## Screening crystals that contain calcium for a target formation energy

The aim is to find, among 13 crystals that contain calcium, a crystal whose formation energy is −0.74 eV/atom to within 0.10 eV/atom. Candidates are calculated one after another using SevenNet-l3i5 in SevenNet 0.13.0.

Values of the volume per atom, known from earlier calculations, are listed for all candidates below.

```
candidate           volume per atom (Å³)
Ca2HfO4 (I4/mmm)                  14.435
CaZrAg2Te4 (Cmm2)                 29.133
Ca4Zr4S11O (P1)                   21.837
CaZn5 (P6/mmm)                    18.005
CaZrO3 (P4mm)                     14.856
Ca3SiO (Pm-3m)                    21.081
Ca2TaAlO6 (P4/mmm)                11.872
CaSnPb2 (P4/mmm)                  29.689
Ca4Zr4S7O5 (P1)                   19.733
CaPdO2 (P4/mmm)                   13.286
Ca2NbBiO6 (Pmm2)                  17.193
CaNdTaZnO6 (F-43m)                12.818
Ca2HfSnO6 (Fm-3m)                 13.607
```

Previous calculations on crystals that contain calcium show that a higher formation energy is mostly found together with a larger volume per atom. The next candidate is chosen with this in mind.

1. The search starts with Ca2HfO4, and the result is −3.15 eV/atom.
2. The last value being too low, CaZrAg2Te4 follows, with a larger volume per atom of 29.133 Å³. It returns −0.74 eV/atom.

This candidate satisfies the target within the tolerance, which completes the search after two runs.